**Finding the pressure at which SrCdF4 (R-3m) reaches a target mean nearest-neighbour distance**

For SrCdF4 (R-3m), the aim is to find the pressure at which the mean nearest-neighbour distance comes to 2.3237 Å, within 0.0040 Å, using MACE-MPA-0 calculations in MACE 0.3.16. Within this work, runs are possible at 0, 4, 8 and 12 GPa and at no other settings.

First, 0 GPa is tried, giving 2.4103 Å. It is known that pressure usually brings the atoms closer together. With the present value too high, the next run therefore uses 8 GPa, which yields 2.3456 Å. The last two runs, joined by a straight line, place the target at about 10.7 GPa. At 12 GPa, the nearest setting to that, the result is 2.3211 Å. Since this result is close enough to the target of 2.3237 Å, the search ends.